Runs with PBE in Quantum ESPRESSO were made to find the strain along [100] under uniaxial stress at which GeC (Pm) had a volume per atom of 12.941 Å³, within 0.010 Å³. Calculations could be carried out only at -1, 0, +1 and +2 %.

Starting at 0 %, the calculated value was 12.761 Å³. The current value was too low, and stretching a crystal usually gives it more volume. Accordingly, +2 % was chosen as the next setting. Its run gave 12.939 Å³. With the result within the tolerance around the target of 12.941 Å³, the search was complete after two runs.